### Tuning the volume per atom of HgS (zinc blende) through the isotropic strain

Which isotropic strain brings the volume per atom of HgS (zinc blende) to 25.3 Å³, give or take 0.1 Å³? The answer comes from PBEsol calculations in the unnamed plane-wave code. The data set covers 0, +0.26, +0.78 and +1.04 % and no intermediate settings.

At +0.26 %, the starting run gives 25.6 Å³. It is known that a stretched lattice has more volume per atom. With the current value too high, the next setting is 0 %, and it gives 25.4 Å³. With the target of 25.3 Å³ met within the tolerance, the search ends.